The question addressed by these PET-OMat-S calculations in UPET is at which biaxial strain in the (001) plane the in-plane stress of Al4Co2WMo (Pmm2) equals −2.480 GPa, within a tolerance of 0.200 GPa. Only the settings -1, -0.5, +0.5 and +1 % were available for the runs.

At +1 %, the first calculation gives a value of 2.183 GPa.

At this point the result is too high. It is known that more stretching needs more tensile stress. This points the search toward +0.5 %, where the value is 1.109 GPa.

From the last two runs, a linear estimate puts the target at about −1.17 %. The closest setting available is −1 %, and there the result is −2.461 GPa.

Since this falls within the tolerance, the search is finished.